For Ga4C (R-3m), we seek the share of Ga replaced by Al at which the density comes to 2.5 g/cm³ within 0.1 g/cm³, using SevenNet-l3i5 calculations in SevenNet. Calculations are available only at 0, 33.3, 41.7, 83.3 and 100 %, so the answer must be chosen from these settings.

The search begins at 41.7 % with a value of 3.7 g/cm³. The value is above the target. As a single point gives no direction, the next run is at 33.3 %, which yields 4.0 g/cm³.

A linear estimate from the last two results puts the target at about 75.3 %, so the run is made at 83.3 %, the closest setting available, and gives 2.5 g/cm³. This meets the target of 2.5 g/cm³ within the tolerance, and no further runs are needed.

The table that follows gives each run in turn, from first to last.

```
share replaced (%)  density (g/cm³)
41.7                            3.7
33.3                            4.0
83.3                            2.5
```